The task: find, among 11 crystals that contain zinc, a crystal whose band gap comes within 0.200 eV of 4.790 eV. ABINIT 10.8.3 computes one candidate after the other with PBE.

Earlier calculations already give the formation energy of each candidate, listed below.

```
candidate,structure,formation energy (eV/atom)
MgZn2Cd3Se2S4,P3m1,-0.7732
MgZnO2,R-3m,-1.9727
ZnHgS2,P3m1,-0.4391
ZnHgTeSe,Pmm2,-0.3555
Zn3Cd3Se2S4,P3m1,-0.6856
RbZnF3,cubic perovskite,-2.5602
ZnS,P3m1,-0.8194
Zn3Au,R-3m,-0.0486
ZnSiN2,P3m1,-0.4541
MgZnF4,P-42_1m,-2.9010
Zn6TeSe2S3,P3m1,-0.6839
```

Earlier data on crystals that contain zinc suggest that the formation energy and the band gap move apart: a higher formation energy mostly comes with a smaller band gap. The choice of candidates follows this. ZnHgTeSe goes first, with a band gap of 0.000 eV. To raise the value, we try MgZnF4, with a formation energy of -2.9010 eV/atom, which is lower. It returns 4.670 eV. This is the crystal the search is after, found after two runs.